**Searching among crystals of three elements for a wanted elastic constant C11**

The goal is to find which of 15 crystals of three elements has an elastic constant C11 of 292 GPa, within 10 GPa. The elastic constant C11 is calculated with r2SCAN in the unnamed plane-wave code, one candidate at a time.

Earlier calculations provide the volume per atom of all candidates. These values are listed below.

| candidate | volume per atom (Å³) |
|---|---|
| BeCu3S4 (P-43m) | 16.50 |
| AlCu5Au2 (I4/mmm) | 13.33 |
| NbW2C3 (P-6m2) | 10.77 |
| Nb2SiC (P-6m2) | 13.90 |
| MgIn2O4 (spinel) | 12.78 |
| Al2CoCu (Heusler) | 12.05 |
| Hf3Si3N8 (P-6) | 13.44 |
| Mn4Co3Pd (P4/mmm) | 12.40 |
| TaNb2C3 (P-6m2) | 11.57 |
| ThAl8Pd4 (I4/mmm) | 16.40 |
| Ni2AuSn (Heusler) | 14.42 |
| Ti2CuRu (P4/mmm) | 14.33 |
| ZrAl6W (P4/mmm) | 16.01 |
| GeSnO4 (I4_1/a) | 10.35 |
| Y3MgN (Pm-3m) | 23.24 |

Among crystals of three elements, a larger volume per atom mostly goes with a lower elastic constant C11. This is known from earlier results. It helps us choose the next candidate. I started with NbW2C3. The calculation gives 620 GPa. This is too high. The next choice is ThAl8Pd4, which has a larger volume per atom of 16.40 Å³. Its result is 264 GPa. A straight line through the last two results puts the target at a volume per atom of about 15.96 Å³. Of the remaining candidates, ZrAl6W comes nearest, with 16.01 Å³. It gives 227 GPa. For ZrAl6W, the value went further from the target. This does not fit the rule of thumb. The volume per atom alone does not decide the result. I continued the search. Since the value is too low, the search moves to a smaller volume per atom. The next candidate is Ti2CuRu, with 14.33 Å³. It gives 291 GPa. The target of 292 GPa is met within the tolerance. The search over crystals took four runs.